My target is a density of 3.32 g/cm³ for Al3GaAs2P2 (Pm), with a tolerance of 0.01 g/cm³. I vary the biaxial strain in the (001) plane and calculate each setting with PET-OMat-S in UPET. I have set up calculations at -1, 0, +1 and +2 % only. Settings between these values are not possible.

I started at 0 %, which gives 3.39 g/cm³. The value so far was too high. Since stretching a crystal usually lowers its density, I moved to +1 %, on the side this points to, and obtained 3.35 g/cm³. A straight line through the last two runs reaches the target at about +1.8 %. The nearest available setting is +2 %, which gives 3.30 g/cm³. The search stops here without success. Between the neighbouring settings +1 % and +2 %, the result passes the target of 3.32 g/cm³, but neither of them comes within the tolerance. Of the two, +2 % is closer, giving 3.30 g/cm³. Linear interpolation between their results puts the target at about +1.6 %.